## Selecting one of the crystals that contain oxygen by its effective electron mass

Which of 14 crystals that contain oxygen has an effective electron mass of 0.241 mₑ, within 0.030 mₑ? To answer this, we calculate the effective electron mass of one candidate after another with PBEsol+D3 in SIESTA. The geometries were not optimized anew: they had been relaxed beforehand with PBE. Earlier work has established the band gap of all candidates. The values are as follows.

```
candidate	band gap (eV)
Si3Ge2O10 (C2)	4.567
CaCO3 (Pnma)	4.579
LiBiO3 (R-3c)	0.414
MgSiO3 (R32)	4.675
SnO2 (Pa-3)	0.449
BaCO3 (Pnma)	4.274
SrCO3 (Pnma)	4.520
MgAl4CdO8 (F-43m)	3.427
Mg4Zn3O7 (R3m)	2.259
BaSrIn2O5 (Cc)	1.003
Mg2ZnCdO4 (P3m1)	0.721
MgZn3Cd2O6 (C222)	0.568
Mg3CdO4 (P3m1)	1.095
Zn4SiGeO8 (I-4)	2.224
```

The choice is guided by a tendency seen in earlier results for crystals that contain oxygen: a larger band gap mostly goes with a larger effective electron mass.

The search starts at SnO2, whose calculated effective electron mass is 0.094 mₑ.

Since the value is too low, the next candidate should have a larger band gap. We choose Mg3CdO4 (1.095 eV), which gives 0.300 mₑ.

Joining the last two results by a straight line, we expect the target at a band gap of roughly 0.910 eV. Among the candidates left, BaSrIn2O5 (1.003 eV) is nearest, and its result is 0.259 mₑ.

This meets the requirement, and the search is complete after three runs.